Calculations with HSE06@PBE in GPAW 26.7.0 were used to determine the thickness of a hydrogen-capped film with (110) faces for which SiGe (zinc blende) reaches a band gap of 1.62 eV, within 0.03 eV. All structures were relaxed with PBE before these calculations. Calculations are available only at 6, 7.9, 9.9 and 11.9 Å, so the answer is limited to these settings.

The first run, at 6 Å, gives 2.17 eV. With the first run at an extreme setting giving too high a value, there was only one way to go, and 7.9 Å was run next, giving 1.87 eV. The change was in the right direction but too small, and the next run, at 9.9 Å, goes further. It gives 1.70 eV. The last step helped but did not go far enough, so 11.9 Å, further along, came next and gave 1.60 eV. With this the target of 1.62 eV is met within the tolerance, and the search is complete.